Using PBE in VASP 6.6.1, I searched for the pressure at which Zn2CrTe3 (Imm2) has a density of 5.838 g/cm³, with a tolerance of 0.030 g/cm³. The calculations were limited to the settings 0, 1.5, 3 and 6 GPa. Any answer therefore refers to one of these values rather than to a point in between.

At 0 GPa, the first calculation gives 5.239 g/cm³. It is known that pressure raises the density. As the result up to this point was too low, this pointed towards 3 GPa, which gave 5.572 g/cm³.

A straight line through the last two runs reaches the target at about 5.4 GPa. The nearest available setting is 6 GPa, which gives 5.853 g/cm³. The result is within the tolerance of the target, so the search finished after three runs.